Which of 8 crystals of space group Cmc2_1 that contain nitrogen has a density of 5.99 g/cm³, within 0.10 g/cm³? The density is calculated with MACE-MPA-0+D3(BJ) in MACE, one candidate at a time. We already know the mean atomic mass of all candidates. Here it is:

```
candidate  mean atomic mass (u)
Hf2GeN2O3                 63.20
Ti2N2O                    27.95
Ga3AsN2                   52.02
AlB2N3                    15.10
Si2N2O                    20.04
AlIn2N3                   49.77
Al2BN3                    17.80
Ge2N2O                    37.85
```

Past calculations on crystals of space group Cmc2_1 that contain nitrogen point to a trend. A higher mean atomic mass mostly comes with a higher density. This guides the choice of candidates. The search opens with Si2N2O. Its density is 2.80 g/cm³. The result falls short. We turn to a crystal with a higher mean atomic mass: Ga3AsN2, at 52.02 u. Its result is 5.99 g/cm³. This crystal is the one the search was looking for.